### Looking through crystals that contain gallium for a given formation energy

This entry records a search among 13 crystals that contain gallium for a formation energy of -0.28 eV/atom, within 0.02 eV/atom. I run PET-MAD-S 1.6 in UPET 0.3.1 for one candidate at a time. The mean atomic mass is already known for every candidate and is listed below.

```
candidate,mean atomic mass (u)
AlGa7Sb8 (Pmm2),93.1
GaIn2Bi3 (Imm2),154.4
GaInS2 (I222),62.2
Al2Ga3In3Sb8 (Cm),98.9
GaSnSbS4 (I-4m2),62.6
Ca2GaAg (Amm2),64.4
Ga5InN6 (P4/mmm),45.6
Ga5InN6 (P3m1),45.6
Ga5AsP2N2 (Cm),51.3
Y3GaP4 (Pm-3m),57.5
Ga2InSbAs2 (P3m1),87.6
AlGa2InP4 (R3m),50.6
AlGa2As3 (Imm2),65.2
```

For crystals that contain gallium, earlier results suggest that the formation energy is mostly higher when the mean atomic mass is higher. I pick the next candidate with this in mind.

My first calculation is for GaIn2Bi3. The result is -0.07 eV/atom. Too high, so I move to a lower mean atomic mass and pick AlGa7Sb8 (93.1 u). The result is -0.24 eV/atom. Going by a straight line through the last two results, the target lies near a mean atomic mass of 78.7 u. The closest remaining candidate is Ga2InSbAs2, at 87.6 u, which gives -0.28 eV/atom. The result is close enough to -0.28 eV/atom, which makes this the crystal I was after.